**Hf5TiN6 (P4/mmm): finding the strain along [100] under uniaxial stress that gives the wanted volume per atom**

This report tracks a search: we vary the strain along [100] under uniaxial stress for Hf5TiN6 (P4/mmm) until its volume per atom reaches 11.186 Å³ within 0.010 Å³, calculating with PET-OMAD-S in UPET 0.3.1. We restrict the search to -2, -1, 0, +1 and +2 %, since the setup allows runs at these settings only.

We begin with a run at 0 %, which gives 11.084 Å³.

The result so far is too low. Since stretching a crystal usually gives it more volume, the search moves to +2 %, which gives 11.181 Å³.

This falls within the tolerance, which completes the search in two runs.